Task: tune the isotropic strain until CdTe (zinc blende) has a width of the top valence band of 2.19 eV, within 0.02 eV. All runs are PBE in the unnamed code. The available settings are limited to -2, -1.5, -0.5, 0 and +3 %, and the answer must be sought among these.

At +3 % the first run comes out at 1.63 eV.

First run was at the edge of the available settings, and the value fell short. That leaves only settings on one side to try. Running −0.5 % next: 2.00 eV.

From a straight line through the two latest results, the target should be near −2.30 %. At −2 %, the closest option, the result is 2.18 eV.

That matches 2.19 eV within the tolerance. Search finished.